My aim is a crystal among 11 crystals that contain magnesium with a mean nearest-neighbour distance of 2.737 Å, give or take 0.040 Å. I run PBE calculations in VASP 6.6.1 for one candidate after another.

The candidates are listed below with their known values of mean atomic mass.

| candidate | structure | mean atomic mass (u) |
|---|---|---|
| MgCo5O6 | Cm | 34.6 |
| MgZnGe2O4 | Cmmm | 37.4 |
| Mg5Ge3H | I4/mcm | 37.8 |
| Mg2HgSn2S5 | I4/mmm | 64.7 |
| Mg3ZnTe4 | P-43m | 81.1 |
| Mg3ZnTe4 | Pm-3m | 81.1 |
| LiMg2Zn | Heusler | 30.2 |
| MgV2O4 | Cmcm | 27.2 |
| MgAlAu | half-Heusler | 82.8 |
| MgTi2MnO6 | R3 | 27.1 |
| MgSn4Te2Se3 | Cm | 99.1 |

I used a trend from earlier results for crystals that contain magnesium. Those with a higher mean atomic mass mostly also have a larger mean nearest-neighbour distance. The first calculation, for MgCo5O6, gives 1.970 Å. Since the result is too low, I moved to Mg3ZnTe4 (P-43m), whose mean atomic mass is higher at 81.1 u. The result is 2.744 Å. This meets the target: Mg3ZnTe4 (P-43m) gives 2.744 Å, after two runs in total.